## Search among crystals with the zinc-blende structure for a given maximum zone-centre phonon frequency without LO shift

Candidates are drawn from 10 crystals with the zinc-blende structure, and for each in turn the maximum zone-centre phonon frequency without LO shift is calculated with PET-MAD-S 1.6+D3(BJ) in UPET 0.3.1. The aim is a value of 291.11 cm⁻¹, within 20.00 cm⁻¹.

The known mean atomic masses of the candidates are as follows.

\begin{tabular}{lr}
\hline
candidate & mean atomic mass (u) \\
\hline
InP & 72.9 \\
AlSb & 74.4 \\
InSb & 118.3 \\
ScN & 29.5 \\
AlP & 29.0 \\
ZnO & 40.7 \\
AlN & 20.5 \\
AlAs & 51.0 \\
GaSb & 95.7 \\
BP & 20.9 \\
\hline
\end{tabular}

The choice is guided by earlier results for crystals with the zinc-blende structure, in which a higher mean atomic mass is mostly accompanied by a lower maximum zone-centre phonon frequency without LO shift.

The first candidate is BP, with a maximum zone-centre phonon frequency without LO shift of 813.85 cm⁻¹. With the result above the target, InSb follows, having a mean atomic mass of 118.3 u, which is higher. Its result is 179.29 cm⁻¹. A straight line through the last two results puts the target at a mean atomic mass of about 101.1 u. Of the candidates left, GaSb comes nearest (95.7 u), and it gives 226.99 cm⁻¹. Linear estimation from the last two results points to a mean atomic mass near 65.3 u. InP, whose mean atomic mass is 72.9 u, is the closest left, and it gives 297.30 cm⁻¹. The result falls within the tolerance of the target, so this is the crystal being sought.